### Setting the minimum direct gap of CsPbF3 (cubic perovskite) by varying the biaxial strain in the (001) plane

Which biaxial strain in the (001) plane gives CsPbF3 (cubic perovskite) a minimum direct gap of 2.59 eV, within 0.01 eV? We address this with PBEsol calculations in GPAW. Calculations are available only at -1.5, -0.75, 0, +0.75 and +1.5 %.

We start at 0 %. This gives 2.51 eV. This is below the target. We probe a second setting, -1.5 %, to find the trend. The result is 2.32 eV. A linear estimate from the last two runs points to about +0.63 %. We run the closest available setting, +0.75 %. This yields 2.55 eV. The previous step helped but did not reach the target. We extend to +1.5 %, which gives 2.59 eV. The target, 2.59 eV, is thus met within the tolerance. In total the search took four runs.